Starting from 11 crystals that contain lutetium, candidates were calculated one by one with PBE in SIESTA to find one with a bulk modulus of 64.83 GPa, within 3.00 GPa. Values of the volume per atom were available from earlier calculations for all candidates. They are collected in the table below.

| candidate | volume per atom (Å³) |
|---|---|
| LuH2 (fluorite) | 10.5 |
| NaLuO2 (I4_1/amd) | 13.2 |
| Lu2InN3 (I4/mmm) | 13.6 |
| LuZrHf2 (Pmm2) | 23.8 |
| LuMgHg2 (Heusler) | 21.1 |
| Li2LuMg (Heusler) | 21.7 |
| LuYAu2Bi4 (P4mm) | 26.5 |
| Ba2LuNbO6 (Fm-3m) | 15.1 |
| LuBi (rock salt) | 30.2 |
| Na2LaLuO4 (I-4m2) | 15.0 |
| LuMgZn2 (Heusler) | 18.7 |

The choice of the next candidate was guided by earlier results for crystals that contain lutetium: in these, a larger volume per atom was mostly found together with a lower bulk modulus.

The search started from NaLuO2, which gave 100.32 GPa. The value exceeded the target, so the search moved to a larger volume per atom, taking LuMgHg2 (21.1 Å³). It gave 95.81 GPa. The result was above the target, and the next candidate was chosen with a larger volume per atom. This was LuYAu2Bi4 (26.5 Å³), which gave 64.18 GPa. The value was within the tolerance, so this crystal was taken as the result of the search.